**Which pressure gives Mg2Sn (antifluorite) the density we want?**

For Mg2Sn (antifluorite), which pressure gives a density of 3.714 g/cm³, within 0.010 g/cm³? I find out by running PBEsol calculations in VASP 6.6.1. I can only run the calculations at 0, 1, 2 and 3 GPa, so the answer must be picked from these settings.

I start at 0 GPa and get 3.627 g/cm³. With the value too low, I look at what we know: pressure raises the density. This points me to 1 GPa, and that run gives 3.707 g/cm³. Close enough: the search finishes here, after two runs in total.